Here I determine, with r2SCAN calculations in VASP 6.6.1, the biaxial strain in the (11-20) plane at which AlP (wurtzite) has a maximum zone-centre phonon frequency without LO shift of 439.5 cm⁻¹ within 1.0 cm⁻¹. Only the settings -3.6, -2.4, -1.2 and 0 % can be calculated here.

Starting at −3.6 %, I get 462.4 cm⁻¹. At the extreme setting used first, the computed value is too high. The remaining settings lie on a single side, and −2.4 % is taken next. It gives 454.9 cm⁻¹. The last two runs, joined by a straight line, point to about +0.1 %. I take 0 % as the nearest setting and obtain 439.4 cm⁻¹. This result is within the tolerance, which ends the search after three runs.